This search seeks the share of Ge replaced by C for which Ge (diamond) has a Young's modulus of 117.77 GPa, with a tolerance of 20.00 GPa. Each run is an r2SCAN calculation performed in the unnamed code. Within this study, a crystal can be evaluated at 0, 25, 50, 87.5 and 100 % only.

Starting at 50 %, one obtains 378.29 GPa.

As the result exceeds the target and its dependence on the setting is not yet known, a second point is taken at 0 %, which gives 131.21 GPa.

With this result inside the tolerance, the search is complete after two runs.